### Matching a set minimum direct gap within crystals that contain mercury

Among 11 crystals that contain mercury, a minimum direct gap of 0.31 eV (tolerance 0.05 eV) is sought. Each candidate is calculated in turn with PW91 using GPAW. The crystal structures had been relaxed beforehand with PBEsol. Known values of mean atomic mass for the candidates:

| candidate | mean atomic mass (u) |
|---|---|
| MgHgTeSe (Pmm2) | 108 |
| Mg2HgTe2Se (P3m1) | 97 |
| Mg4CdHgAs4 (Pm) | 71 |
| ZnCd3HgSe5 (Cm) | 100 |
| TiHgB2O6 (R-3) | 37 |
| MgHgGeSnO6 (R3) | 51 |
| Mg2HgSe2S (I-4m2) | 73 |
| ZnHgS2 (P3m1) | 83 |
| Cd3HgTe4 (Cm) | 131 |
| ZnCd3HgTe5 (Cm) | 124 |
| Zn2HgSe2S (I-4m2) | 87 |

Earlier results for crystals that contain mercury show that those with a higher mean atomic mass mostly have a smaller minimum direct gap. This guides the choice.

Run 1 is MgHgTeSe. Its minimum direct gap is 0.45 eV. Too high. The next choice is ZnCd3HgTe5, whose mean atomic mass is higher at 124 u. It yields 0.45 eV. Since the value is above the target, a candidate with a higher mean atomic mass follows: Cd3HgTe4, at 131 u. Result: 0.33 eV. This crystal meets the criterion, so no further candidates are checked.